### Minimum direct gap of HfSeS (P3m1) as a function of number of layers

Target: a minimum direct gap of 2.522 eV within 0.004 eV for HfSeS (P3m1). Variable: number of layers. Calculations: HSE06@PBE, GPAW. All structures were first relaxed with PBE+D3(BJ). Given: calculations can be carried out at 1, 2, 3 and 5 layers and at no intermediate or further setting.

At 5 layers, the first run gives 2.507 eV.
The starting setting was at one end of the range, and it fell short. Hence only settings on the opposite side are left, and 3 layers is tried next, giving 2.523 eV.
The result lies within the tolerance around the target 2.522 eV. The search stops after two runs.